# Finding a crystal with a wanted work function among sheets that contain zirconium

I searched 12 sheets that contain zirconium for a work function of 4.899 eV, allowing 0.030 eV. The calculations were made with PBE in VASP, one candidate after another. The table below lists the mean nearest-neighbour distance of each candidate, as known from earlier calculations.

\begin{tabular}{lr}
\hline
candidate & mean nearest-neighbour distance (Å) \\
\hline
ZrTaSnSe2S4 & 2.544 \\
Zr2Ti2Te3Se5 & 2.633 \\
ZrHfVSe6 & 2.589 \\
ZrTiSe2S2 & 2.521 \\
ZrSnBi2Br2 & 2.921 \\
ZrHfTaSe6 & 2.639 \\
ZrMoSe4 & 2.596 \\
ZrTiMoS6 & 2.457 \\
ZrHfNbSe6 & 2.647 \\
ZrNbWS6 & 2.468 \\
ZrTiTe3Se & 2.710 \\
ZrTaMoSe6 & 2.607 \\
\hline
\end{tabular}

In earlier results for sheets that contain zirconium, the mean nearest-neighbour distances and work functions mostly move in opposite directions, a larger mean nearest-neighbour distance going with a smaller work function. I used this when choosing among the candidates.

The search began with ZrSnBi2Br2, which gave 4.334 eV. Since this falls short of the target, I turned to a crystal with a smaller mean nearest-neighbour distance, namely ZrTiTe3Se (2.710 Å), and obtained 4.915 eV. This is the crystal I was looking for, so the search ends here.